**Biaxial strain in the (0001) plane as a means of setting the volume per atom of Mg3InAg4 (R-3m)**

This section determines the biaxial strain in the (0001) plane at which Mg3InAg4 (R-3m) attains a volume per atom of 19.033 Å³, within 0.010 Å³, using SevenNet-l3i5 calculations carried out in SevenNet. Calculations are available at -0.5, 0, +0.5 and +1 % and at no other settings.

The first run, at +1 %, gives 19.209 Å³.

It is known that stretching a crystal usually gives it more volume. Given a value that is too high, the search turns to 0 %, where the result is 19.040 Å³. That is close enough to the target of 19.033 Å³, so no further run is needed.